For GeO2 (rutile), the biaxial strain in the (001) plane is varied until the calculated volume per atom equals 9.505 Å³ within 0.020 Å³. All runs use PBE in VASP 6.6.1. Only the following settings can be evaluated: -3, -2, -1 and 0 %.

At −1 %, the initial run gives 9.620 Å³. At this stage the result is too high. It is known that stretching a crystal usually gives it more volume. The search therefore moves to −2 %, where the value is 9.491 Å³. This meets the tolerance, and the search is complete after two runs.